### Exercise: matching a maximum instantaneous d-shell moment within a set of crystals of the CdI2 type

Using w2dynamics and PBEsol+DMFT, the maximum instantaneous d-shell moment of 8 crystals of the CdI2 type is calculated candidate by candidate until one reaches 1.119 μB within 0.030 μB. These values were computed on structures relaxed beforehand with r2SCAN+D3(BJ). DMFT describes the paramagnet at 600 K. Earlier calculations give the following values of maximum lasting d-shell moment for the candidates.

\begin{tabular}{lr}
\hline
candidate & max. lasting moment of a d shell (μB) \\
\hline
VSe2 & 0.63 \\
NbS2 & 0.15 \\
TiTe2 & 0.13 \\
PdS2 & 0.04 \\
NiS2 & 0.06 \\
NiO2 & 0.00 \\
PdTe2 & 0.03 \\
PdSe2 & 0.02 \\
\hline
\end{tabular}

Since earlier results for crystals of the CdI2 type show that a larger maximum lasting d-shell moment mostly comes with a larger maximum instantaneous d-shell moment, the maximum lasting d-shell moment serves as a guide. We begin with PdTe2 and obtain 0.807 μB. As the value falls short of the target, the next candidate should have a larger maximum lasting d-shell moment. This is NbS2, at 0.15 μB, which gives 1.675 μB. The last two results, joined by a straight line, point to a maximum lasting d-shell moment of about 0.07 μB. Nearest among those left is NiS2 (0.06 μB), which yields 1.035 μB. Too low, then. Next is TiTe2, whose maximum lasting d-shell moment of 0.13 μB is larger, and it yields 1.547 μB. In this exercise the search finds no crystal. The results so far, read with the guiding rule, narrow the maximum lasting d-shell moment of the wanted crystal to the range from 0.06 μB to 0.13 μB. No untried candidate has a value in that range. The best result, 1.035 μB, belongs to NiS2.